We search 13 crystals that contain lanthanum for a density of states near the Fermi level of 0.617 states/eV per atom, allowing a tolerance of 0.030 states/eV per atom. Each candidate is treated individually with VASP 6.6.1 at the PBE level. Structural relaxation preceded the present calculations and was carried out with PBEsol.

The candidates and their known mean atomic mass are listed as follows.

| candidate | structure | mean atomic mass (u) |
|---|---|---|
| LaRhSi3 | I4mm | 65.2 |
| La2NbZnO6 | P4/mmm | 53.2 |
| LaVO3 | Imma | 47.6 |
| CaLaCd2 | Heusler | 101.0 |
| LaFeSi | P4/nmm | 74.3 |
| LaNi2Ge2 | I4/mmm | 80.3 |
| La8Te | P-62m | 137.7 |
| LaCu2 | P6/mmm | 88.7 |
| LaCu2Si2 | I4/mmm | 64.4 |
| La2TiCuS6 | Fm-3m | 58.2 |
| La2TiZnO6 | P4/mmm | 48.7 |
| RbLaTiNbO6 | F-43m | 46.1 |
| La2CrNiO6 | R-3 | 48.5 |

Earlier results for crystals that contain lanthanum show that those with a higher mean atomic mass mostly also have a higher density of states near the Fermi level. This tendency guides the choice of candidates.

1. The first candidate is CaLaCd2, with a calculated density of states near the Fermi level of 0.714 states/eV per atom.
2. The result being too high, the search proceeds to LaCu2, whose mean atomic mass of 88.7 u is lower. It returns 0.617 states/eV per atom.

This identifies the crystal sought, and no further candidates need to be examined.